### Selection among crystals that contain zinc by elastic constant C13

A crystal is sought among 16 crystals that contain zinc whose elastic constant C13 lies within 4 GPa of 53 GPa. The candidates are calculated in turn with PBEsol, run in VASP. For each candidate, the table lists the formation energy obtained in earlier calculations.

\begin{tabular}{lr}
\hline
candidate & formation energy (eV/atom) \\
\hline
Zn2BeCd3S6 (P3m1) & -0.684 \\
MgZn3O4 (P4/mmm) & -1.743 \\
MgHf2ZnO6 (R3) & -2.990 \\
Zn2PI (P3m1) & -0.323 \\
Mg2ZnCdS4 (R-3m) & -0.991 \\
CaZnO2 (R3m) & -2.089 \\
ZnCdHgS3 (P3m1) & -0.505 \\
Zn3HgSeS3 (R3m) & -0.606 \\
Zn5CdTe5S (P3m1) & -0.404 \\
CsZn4AsP2 (P4/mmm) & -0.287 \\
MgZnPI (P3m1) & -0.446 \\
Zn3SeS2 (I-4m2) & -0.757 \\
ZnBeCdTe3 (P3m1) & -0.316 \\
ZnInPS (R3m) & -0.444 \\
MgZn3Se4 (P-4m2) & -0.793 \\
ZnSiO3 (R32) & -2.176 \\
\hline
\end{tabular}

For crystals that contain zinc, earlier results suggest that a higher formation energy usually comes with a lower elastic constant C13, so the choice follows that trend.

We start with MgZn3O4, which gives 140 GPa. This is too high, so a crystal with a higher formation energy is taken next: ZnBeCdTe3, with −0.316 eV/atom. It gives 30 GPa. From a linear estimate, the target corresponds to a formation energy of roughly −0.614 eV/atom. We therefore calculate Zn3HgSeS3, whose formation energy of −0.606 eV/atom is nearest to this, and obtain 44 GPa. Joining the last two results by a straight line gives a formation energy of about −0.792 eV/atom for the target. Among those left, MgZn3Se4 is closest, at −0.793 eV/atom, and it gives 50 GPa. The search ends here after four runs: this crystal meets the target.